Which of 12 films with (11-20) faces has an ionisation energy of 6.1 eV? A deviation of up to 0.1 eV is accepted. The ionisation energy is computed with PBEsol in Quantum ESPRESSO, for one crystal after another.

Earlier calculations give the band gap for every candidate. They are listed below.

| candidate | crystal structure | film | band gap (eV) |
|---|---|---|---|
| Y2ScInN4(11-20) | R-3m | 5.0 Å | 0.31 |
| Ge2TeSe(11-20) | R3m | 10.1 Å | 0.53 |
| Zn3Cd2SeS4(11-20) | R3m | 7.9 Å | 1.88 |
| Cd2PCl(11-20) | R3m | 6.5 Å | 1.50 |
| Ga2InCuO4(11-20) | P-6m2 | 4.5 Å | 0.33 |
| CdHgSeS(11-20) | R3m | 8.5 Å | 0.97 |
| Al3In2SbAs4(11-20) | R3m | 6.3 Å | 0.31 |
| GaIn4SbAs4(11-20) | R3m | 4.3 Å | 1.37 |
| La2MgTiO6(11-20) | R-3 | 11.1 Å | 3.19 |
| MgHg2SeS2(11-20) | P3m1 | 8.4 Å | 1.20 |
| Y2ScGaN4(11-20) | – | 8 Å, Ga at the surface | 1.39 |
| Li2Ag2BrCl3(11-20) | R3m | 7.6 Å | 2.54 |

For films with (11-20) faces, earlier results show a trend. Where the band gap is larger, the ionisation energy is mostly higher. The choice of candidates follows this trend. The first candidate is Y2ScGaN4(11-20). Its ionisation energy comes out as 3.5 eV. The value is too low. La2MgTiO6(11-20) is calculated next, because its band gap of 3.19 eV is larger. The result is 6.1 eV. This crystal is the one that was looked for. The search ends here.